Problem: determine the biaxial strain in the (0001) plane that gives SiGe4Sn3 (P3m1) a volume per atom of 28.32 Å³ ± 0.03 Å³. Method: PBE, as run in GPAW 26.7.0. The admissible settings are 0, +0.5, +1 and +1.5 %, and no values between them are computed.

The search starts at +1.5 %. The result there is 28.55 Å³. The value so far is too high. Since stretching a crystal usually gives it more volume, the next setting is +0.5 %, which gives 28.10 Å³. The last two results, joined by a straight line, meet the target at about +0.99 %. At +1 %, the available setting closest to this, the result is 28.33 Å³. Since this value is within the tolerance, no further run is needed. In total, the search took three runs.